Goal: find the biaxial strain in the (0001) plane at which the density of ZrHfTiN3 (P3m1) reaches 9.31 g/cm³, within 0.03 g/cm³. Calculations with PET-OMAD-S in UPET. Only -3, -1.5, 0, +1.5 and +3 % are open for calculation.

Starting at +1.5 %: 9.04 g/cm³. Current result: too low. Because stretching a crystal usually lowers its density, 0 % is the setting to try next. The run gives 9.18 g/cm³. A straight line through the last two runs reaches the target near −1.4 %. Nearest available setting −1.5 % gives 9.32 g/cm³. This result is close enough to 9.31 g/cm³, and the search ends.